This study seeks the biaxial strain in the (0001) plane that brings the mean nearest-neighbour distance of GaIn2BiP2 (P3m1) to 2.483 Å, within 0.001 Å, by means of LDA calculations with CP2K. The available runs are restricted to settings of -1.5, -1, -0.5 and 0 %.

A first calculation is made at 0 %, giving 2.492 Å. The current value is too high. As stretching a crystal usually moves its atoms apart, the appropriate next setting is -0.5 %, for which the calculation returned 2.489 Å. The straight line through the preceding two runs meets the target at roughly -1.50 %. At the nearest available setting, -1.5 %, the result is 2.483 Å. With this result inside the tolerance, the search is complete after three runs in total.